The target is a transverse strain of 0.48 % for Mg3Zn5Se4S4 (Pm), within 0.05 %. We calculate with MACE-MPA-0 in MACE 0.3.16 to locate the strain along [010] under uniaxial stress that gives it. Runs are available at -1.5, -0.75, +0.75 and +1.5 % and at no other setting.

The first run, at -0.75 %, gives 0.23 %. The value so far is too low. Since a crystal that is stretched in one direction usually shrinks across it, the search moves to -1.5 %, which gives 0.45 %. This meets the target: at -1.5 %, the value is 0.45 %, after two runs in total.